# Search over strain along [0001] under uniaxial stress for a target minimum direct gap in Si7SnC8 (P3m1)

The task for Si7SnC8 (P3m1) is to find the strain along [0001] under uniaxial stress that brings its minimum direct gap to 2.56 eV, within 0.01 eV, using GFN1-xTB calculations in tblite 0.8.0. We can run at -3, -2, -1 and 0 %, with nothing in between.

At −1 %, the first calculation returns 2.61 eV.

The value lies above the target. Since one run cannot tell which direction helps, a second is made at −2 %, with 2.66 eV.

Fitting a straight line to the last pair of runs points to about 0.0 %. At 0 %, the nearest setting on offer, the result is 2.56 eV.

Close enough to 2.56 eV. Done after three runs.